For VMoN2 (P-6m2), a mean nearest-neighbour distance of 2.0341 Å is targeted, with a tolerance of 0.0020 Å. The thickness of a film with (11-20) faces is varied, and each setting is calculated with PBE in VASP 6.6.1. Only the settings 4.2, 5.6, 7.1 and 8.5 Å are accessible in the calculations.

Starting at 8.5 Å, the calculation returns 2.0415 Å. The first run was made at an extreme setting. Its result was too high. This left only the settings on one side as candidates. The next choice was 7.1 Å, which gave 2.0353 Å. With this result, the target of 2.0341 Å is met within the tolerance. The search is complete.